A crystal with a maximum zone-centre phonon frequency without LO shift of 493.1 cm⁻¹, within 10.0 cm⁻¹, was sought among 11 crystals with the rock-salt structure. The maximum zone-centre phonon frequency without LO shift was calculated for one candidate after another with r2SCAN+SOC in the unnamed plane-wave code.

From earlier calculations, the following values of volume per atom are available for the candidates:

```
candidate,volume per atom (Å³)
ScN,11.38
ScS,17.67
ScBi,27.01
ScTe,25.50
HfN,11.57
TiN,9.48
ScP,18.80
ScSe,20.36
ZrN,12.06
ScSb,25.43
ScAs,20.51
```

Among crystals with the rock-salt structure, earlier results indicate that the maximum zone-centre phonon frequency without LO shift is mostly lower where the volume per atom is larger. This served as a guide in the search.

The first calculation was done for ScSb and gave a maximum zone-centre phonon frequency without LO shift of 209.2 cm⁻¹. Too low a result was obtained, and the next candidate, HfN, was picked for its smaller volume per atom of 11.57 Å³. Its result is 492.1 cm⁻¹. The target is met by HfN, which gave 492.1 cm⁻¹. The search took two runs.